Finding a crystal with a wanted Fermi velocity among crystals that contain molybdenum

Using Quantum ESPRESSO 7.5 with r2SCAN, the Fermi velocity is calculated for one candidate at a time, to find which of 14 crystals that contain molybdenum has a value of 5.964 ×10⁵ m/s, within 0.200 ×10⁵ m/s. A separate method, PBE, was used to relax the crystal structures before these calculations were made.

For every candidate, the mean atomic mass is already available, as shown below.

```
candidate    structure  mean atomic mass (u)
MoC        zinc blende                  54.0
AlMo            P4/mmm                  61.5
VMoC2           P4/mmm                  42.7
MoP            WC type                  63.5
WMoN2            P-3m1                  77.0
TiMo2             Fmmm                  79.9
CrMoN2            Pmm2                  44.0
ZrMoN2           P-3m1                  53.8
WMoSiN            Pmm2                  80.5
MoN          rock salt                  55.0
TaMo              Cmmm                 138.4
MoN        zinc blende                  55.0
NbMo2             Fmmm                  94.9
MoH           P4_2/mmc                  48.5
```

Among crystals that contain molybdenum, a higher mean atomic mass has mostly been found together with a higher Fermi velocity in earlier results, so this helped decide which candidate to try next. The search starts with MoC, which gives 3.781 ×10⁵ m/s. Since the result is below the target, a crystal with a higher mean atomic mass is chosen next. This is NbMo2, whose mean atomic mass is 94.9 u, and it gives 8.074 ×10⁵ m/s. The last two results give a straight line. The target lies at a mean atomic mass of about 74.8 u. Of the candidates left, WMoN2 is closest (77.0 u). It gives 7.388 ×10⁵ m/s. The value is too high. The next choice is therefore MoN (rock salt), which has a lower mean atomic mass of 55.0 u, and its result is 5.991 ×10⁵ m/s. The result is within the tolerance, which means this crystal is the answer, found after four runs.